This search looked for a crystal among 12 crystals of three elements whose effective hole mass was 0.64 mₑ to within 0.02 mₑ. Each candidate was calculated separately with PBEsol in Elk 10.4.9. Structural relaxation had been done earlier with r2SCAN, and those structures were used as input. Earlier calculations had already given minimum direct gap for every candidate. These values are listed below.

| candidate | structure | minimum direct gap (eV) |
|---|---|---|
| KAgI2 | P-3m1 | 2.21 |
| SrMg2N2 | P-3m1 | 1.80 |
| GaBP2 | P-4m2 | 0.68 |
| HfIrSb | half-Heusler | 0.91 |
| ZrSO | half-Heusler | 1.50 |
| ZrIrSb | half-Heusler | 1.62 |
| CaMg2N2 | P-3m1 | 2.14 |
| Al2SbAs | R3m | 0.41 |
| CsBaH3 | cubic perovskite | 1.97 |
| LuTaO4 | P-4m2 | 2.71 |
| TaRuP | half-Heusler | 1.44 |
| TiIrSb | half-Heusler | 1.70 |

Candidates were picked using a trend seen in earlier results for crystals of three elements, where those with a larger minimum direct gap mostly showed a larger effective hole mass.

Al2SbAs was calculated first and gave 0.19 mₑ. Since the last result fell short of the target, TaRuP was tried next, as its minimum direct gap of 1.44 eV was larger. It gave 0.63 mₑ. The tolerance was met with this crystal, and the search ended.